Finding a crystal with a target density among crystals of space group P6/mmm

To find a density of 6.73 g/cm³, within 0.20 g/cm³, among 11 crystals of space group P6/mmm, I ran PBE calculations in the unnamed plane-wave code for one candidate after another. Below, the candidates are listed with their mean atomic mass, known in advance.

| candidate | mean atomic mass (u) |
|---|---|
| Zr3SeS2 | 69 |
| Sc4PbF2 | 61 |
| B2Bi3 | 130 |
| Pd2F | 77 |
| La3O | 108 |
| Si5Ge2 | 41 |
| B2AsH2 | 20 |
| Zr4Si3 | 64 |
| TaF3 | 59 |
| NaTi3Bi2 | 97 |
| LiGe2P3 | 41 |

The choice of the next candidate is guided by earlier results for crystals of space group P6/mmm, in which a higher mean atomic mass mostly coincided with a higher density. Starting with Sc4PbF2, the result is 3.13 g/cm³. That is too low, so the next candidate should have a higher mean atomic mass: La3O, at 108 u. It gave 6.79 g/cm³. That matches the target of 6.73 g/cm³, so this crystal is the one looked for.